**Screening of crystals of two elements for a given transverse speed of sound**

This search looks for a transverse speed of sound of 2.752 km/s, within 0.100 km/s, among 13 crystals of two elements. Each candidate is calculated in turn with r2SCAN+D3(BJ) in GPAW. Previous calculations provide the mean nearest-neighbour distance for all candidates. The table below collects them.

| candidate | mean nearest-neighbour distance (Å) |
|---|---|
| NaH (rock salt) | 2.37 |
| Rb2Te (antifluorite) | 3.67 |
| InP (zinc blende) | 2.54 |
| AlP (wurtzite) | 2.36 |
| CsI (CsCl type) | 3.96 |
| SrTe (rock salt) | 3.33 |
| SiSe2 (I-42d) | 2.29 |
| Li2Te (antifluorite) | 2.80 |
| SrB6 (Pm-3m) | 1.89 |
| CdS (wurtzite) | 2.53 |
| GaAs (wurtzite) | 2.44 |
| TiTe2 (Pa-3) | 2.85 |
| ZnSe (rock salt) | 2.64 |

The choice of candidates follows a trend in earlier results for crystals of two elements. There, a larger mean nearest-neighbour distance mostly comes with a lower transverse speed of sound.

The search begins with Rb2Te. Its transverse speed of sound is 1.290 km/s. The result is too low. We therefore pick a crystal with a smaller mean nearest-neighbour distance: TiTe2, at 2.85 Å. It gives 2.382 km/s. By a linear estimate, the target corresponds to a mean nearest-neighbour distance of about 2.57 Å. InP, at 2.54 Å, is the nearest remaining choice. It yields 2.698 km/s. The search is complete after three runs, as this crystal meets the target within the tolerance.